We look among 9 crystals that contain nickel for an effective electron mass of 0.5 mₑ within 0.1 mₑ, calculating one candidate after another with PBEsol in VASP 6.6.1. Known band gaps of the candidates, from earlier calculations:

| candidate | structure | band gap (eV) |
|---|---|---|
| Hf2NiPtSn2 | R3m | 0.589 |
| TiNiSi | half-Heusler | 0.762 |
| Rb2NiF6 | Fm-3m | 1.724 |
| TiNiGe | half-Heusler | 0.647 |
| ZrTi3Ni4Sn4 | P-43m | 0.450 |
| CsKNiF6 | F-43m | 1.659 |
| Zr3HfNi4Sn4 | P-43m | 0.470 |
| ZrHf3Ni4Sn4 | P-43m | 0.413 |
| TiNi4SiO8 | F-43m | 0.741 |

Earlier results for crystals that contain nickel show that those with a larger band gap mostly have a larger effective electron mass. This guides the choice.

1. Start with Hf2NiPtSn2: 0.8 mₑ.
2. To come down, the search turns to a smaller band gap: Zr3HfNi4Sn4 (band gap 0.470 eV) yields 0.5 mₑ.

This crystal is therefore the answer, found after two runs.